The task here is to find the pressure at which ZnO (wurtzite) has a lattice parameter c of 5.0822 Å, allowing 0.0040 Å either way. The calculations use LDA in GPAW 26.7.0. For this question, I am limited to 0, 2, 4, 6 and 8 GPa.

My first run is at 0 GPa. The result is 5.1396 Å. My result is too high at this point. Since pressure usually shortens the lattice parameters, the next setting should be 2 GPa. It gives 5.1198 Å. A linear estimate based on the last two runs gives about 5.8 GPa. Since 6 GPa is the nearest setting available, I run it and find 5.0833 Å. That meets the tolerance, and the search is complete.